Determination of the strain along [001] under uniaxial stress that yields a prescribed transverse strain in Na2Bi2SeS3 (Imm2)

The strain along [001] under uniaxial stress at which the transverse strain of Na2Bi2SeS3 (Imm2) reaches 0.176 %, within 0.020 %, is sought here by calculations with PBE in VASP. The settings considered here are restricted to -1.6, -0.8, +0.8 and +1.6 %.

Starting at +1.6 %, the calculation gives -0.173 %. It is known that a crystal that is stretched in one direction usually shrinks across it. With the current value too low, the calculation was therefore repeated at +0.8 %, which yielded -0.085 %. From a straight line through the two most recent results, the target is expected at about -1.57 %. The run is made at -1.6 %, the nearest available setting, and gives 0.164 %. This lies within the tolerance, and the search was concluded after three runs.